Finding the biaxial strain in the (001) plane that gives Al2AsP (Pmn2_1) the wanted band gap

The question for Al2AsP (Pmn2_1) is at which biaxial strain in the (001) plane its band gap reaches 1.666 eV, within 0.005 eV. I am answering it with PBE+D3(BJ) calculations in Quantum ESPRESSO 7.5. All structures were relaxed beforehand with PBEsol, and I kept them fixed for the calculations reported here. I have set up calculations at -0.8, 0, +0.8 and +1.6 % only. Settings between these values are not possible.

My first calculation was at 0 %. The result is 1.653 eV. The value is below the target, and with a single point I cannot tell which way to move. I tried -0.8 % next and got 1.667 eV. This meets the target within the tolerance, so I concluded the search after two runs. The runs, interpolated, give about -0.743 % as the setting for exactly 1.666 eV.